**Adjusting the share of O replaced by N to reach a wanted lattice parameter b in MgZn2O3 (Cmc2_1)**

The task is to find the share of O replaced by N that brings the lattice parameter b of MgZn2O3 (Cmc2_1) to 17.083 Å, within 0.010 Å. Each run is a calculation with PBE in the unnamed plane-wave code. The allowed settings are 0, 4.17, 8.33 and 16.67 %, and no others.

Start with a run at 16.67 %. This gives 17.269 Å. The first setting lies at the end of the range. Its value is too high. So the search continues on the one side that is left, with 4.17 %. This gives 17.083 Å. This is within the tolerance. The search ends here.